Goal: a surface energy of 0.470 J/m², within 0.010 J/m², among 11 films that contain selenium. Method: PET-MAD-S 1.6 in UPET 0.3.1, applied to one candidate after another.

Previous calculations already give one property for each candidate. That property is the mean nearest-neighbour distance. The table shows it.

```
candidate,crystal structure,film,mean nearest-neighbour distance (Å)
CuSe(110),zinc blende,5.7 Å,2.3066
PdSe2(100),Pbca,12.6 Å,2.4518
MgZnSe2(11-20),P3m1,8.3 Å,2.4388
ZnHgTeSe(11-20),P3m1,10.8 Å,2.5240
Mg3Zn3Se5S(010),Cm,12.3 Å,2.4288
Pb5Se2S3(100),Imm2,4.3 Å,2.7321
In2CdSe4(101),I-42m,15.9 Å,2.5672
IrSnSe(100),P2_1/c,11.8 Å,2.4990
Zn2CdSeS2(100),I-4m2,5.9 Å,2.3542
Cd3TeSeS(010),Cm,8.7 Å,2.5702
Pb5Te3Se2(11-20),R-3m,4.5 Å,2.9325
```

Earlier results for films that contain selenium show a trend. Those with a larger mean nearest-neighbour distance mostly have a lower surface energy. We use this to guide the choice.

Starting with Zn2CdSeS2(100), we obtain 0.504 J/m². Above the target, so we move to a larger mean nearest-neighbour distance. Mg3Zn3Se5S(010) (2.4288 Å) yields 0.466 J/m². This is the crystal we were looking for. Its result matches the target, 0.470 J/m².